Calculations with PBEsol in VASP were made, one candidate at a time, to find which of 10 crystals that contain magnesium reached a band gap of 3.4 eV, within 0.1 eV. Prior to these calculations, r2SCAN had been used to relax the crystal structures. The table below gives the mean atomic mass of every candidate, which was known beforehand.

```
candidate,mean atomic mass (u)
LaMgAg2 (Heusler),94.7
MgRuP2 (R3m),46.8
Mg4Zn3O7 (C2/m),29.0
Mg3Zn2Cd3Te8 (Pm),97.6
La2MgInAg4 (P4/mmm),106.1
Mg4Cd3O7 (C2/m),39.0
MgO (wurtzite),20.2
Mg3Pb3Se4S2 (P4mm),89.5
Mg4ZnCd2O7 (Cm),35.7
MgCdSe2 (R3m),73.7
```

Earlier results for crystals that contain magnesium showed that those with a higher mean atomic mass mostly had a smaller band gap, and this guided the choice of candidates.

1. First, Mg4ZnCd2O7 was calculated, with a result of 1.2 eV.
2. As the result lay below the target, MgO was taken next for its lower mean atomic mass of 20.2 u, and it gave 3.4 eV.

The search therefore ended with this crystal, which came within the tolerance of the target.